The pressure at which the density of TiNiGe (half-Heusler) reaches 7.4 g/cm³, within 0.1 g/cm³, is sought by calculations with LDA in GPAW 26.7.0. No settings other than 0, 3, 6 and 12 GPa were considered in the runs.

The search is started at 0 GPa, which gives 7.0 g/cm³. It is known that pressure raises the density. As the current value is too low, 3 GPa is run next and gives 7.1 g/cm³. Linear estimation from the last two results gives about 12.0 GPa. At 12 GPa, the nearest setting available, 7.4 g/cm³ is obtained. This result lies within the tolerance, so no further runs are made.